**Setting strain along [001] under uniaxial stress to obtain a target density for TaNb3Ga4O16 (C2)**

The question was which strain along [001] under uniaxial stress gave TaNb3Ga4O16 (C2) a density of 6.57 g/cm³, within 0.01 g/cm³. It was answered with calculations using HSE06 in VASP. Runs were possible only at the following settings: -3.6, -2.4, -1.2 and 0 %.

The first run, at −2.4 %, gave 6.59 g/cm³. The run left the value too high. As stretching a crystal usually lowers its density, the setting was moved to −1.2 %, and the result was 6.54 g/cm³. No setting satisfied the tolerance. The results for the neighbouring settings −2.4 % and −1.2 % enclosed the target of 6.57 g/cm³, and the closer one was for −2.4 %, at 6.59 g/cm³. A straight line through both results crossed the target at about −1.9 %.